**Setting the maximum atomic spin moment of MnCo3 (P4/mmm) by biaxial strain in the (001) plane**

Using VASP at the PBEsol level, we searched for the biaxial strain in the (001) plane giving MnCo3 (P4/mmm) a maximum atomic spin moment of 2.930 μB, within 0.006 μB. Only -2, -1, 0, +1 and +2 % can be used as settings for the runs.

The first run, at −1 %, gives 2.903 μB. The value lies below the target, so a second point at 0 % was calculated to fix the direction. It gives 2.928 μB. That meets the tolerance, and the search finishes after two runs.